# Hunting for a particular band gap among crystals with the wurtzite structure

We look for a crystal with a band gap of 5.25 eV, within 0.20 eV, among 10 crystals with the wurtzite structure, calculating one candidate after another with HSE03 in VASP 6.6.1. The crystal structures had already been relaxed with PBEsol before these calculations were made. Each candidate comes with a known mean atomic mass, listed here:

\begin{tabular}{lr}
\hline
candidate & mean atomic mass (u) \\
\hline
InN & 64.4 \\
CdS & 72.2 \\
InP & 72.9 \\
MgSe & 51.6 \\
AlAs & 51.0 \\
CuH & 32.3 \\
BN & 12.4 \\
LiI & 66.9 \\
AlN & 20.5 \\
GaSb & 95.7 \\
\hline
\end{tabular}

For crystals with the wurtzite structure, past results indicate that the mean atomic mass and the band gap tend to move in opposite directions. A higher mean atomic mass therefore points to a smaller band gap, which informs the next choice.

1. The first candidate is InN, with a band gap of 0.54 eV.
2. Since the value is below the target, a crystal with a lower mean atomic mass comes next. BN, whose mean atomic mass is 12.4 u, yields 6.26 eV.
3. A straight line through the last two results puts the target at a mean atomic mass of about 21.6 u. The nearest of the remaining candidates is AlN, at 20.5 u, and it gives 5.29 eV.

AlN, at 5.29 eV, meets the target, which brings the search to an end after three runs.